At what biaxial strain in the (100) plane does the in-plane stress of TaWMo2P4 (Cm) reach 4.51 GPa, to within 0.60 GPa? This question is addressed here by calculations with SevenNet-0 in SevenNet. The set of settings at which calculations were possible is limited to -2, -1, +1 and +2 %.

The first calculation, at -1 %, gives -3.53 GPa. At this stage the result is too low. It is known that more stretching needs more tensile stress, and the search therefore moves to +2 %. This setting gives 5.96 GPa. Since the results at -1 % and +2 % bracket the target, a run is made at +1 %, which lies between them. The value obtained is 3.18 GPa. No setting satisfies the requirement. The target, 4.51 GPa, falls between the results obtained with the neighbouring settings +1 % and +2 %, and neither is within the tolerance. Setting +1 % comes nearest, with 3.18 GPa. Interpolating linearly between the two gives approximately +1.5 %.

A summary of all runs, in the sequence in which they were made, is provided below.

| strain (%) | in-plane stress (GPa) |
|---|---|
| -1 | -3.53 |
| 2 | 5.96 |
| 1 | 3.18 |